**Determination of the shear strain between [100] and [001] at which Pt2Si (I4/mmm) attains a specified Fermi velocity**

At which shear strain between [100] and [001] does the Fermi velocity of Pt2Si (I4/mmm) come to 11.11 ×10⁵ m/s, to within 0.01 ×10⁵ m/s? This is answered here by r2SCAN calculations using the unnamed plane-wave code. Calculations are available only at the settings 0, +1.12, +2.25 and +3.38 %.

A first calculation is made at 0 %, with the result 11.19 ×10⁵ m/s.

The first run was made at an extreme of the available settings, and the value obtained was too high. Only the settings on one side therefore remain, and +2.25 % is taken next. It gives 11.11 ×10⁵ m/s. Agreement with the target within the tolerance is reached, and the search is closed, two runs having been made.